The question is at which biaxial strain in the (0001) plane the band gap of GaBAsP (R3m) reaches 1.51 eV, within 0.02 eV. This is answered by calculations with evGW0@r2SCAN in VASP. The structures used were not relaxed with the present method but had been relaxed earlier with HSE06. Only a fixed set of settings can be used for the runs, namely -1.2, 0, +1.2 and +2.4 %.

The initial run was done at +1.2 % and yields 1.63 eV. Because the value lies above the target and the direction is unknown after one run, a run at 0 % followed. It gives 1.52 eV. The target of 1.51 eV is thus met within tolerance, and the search stops here.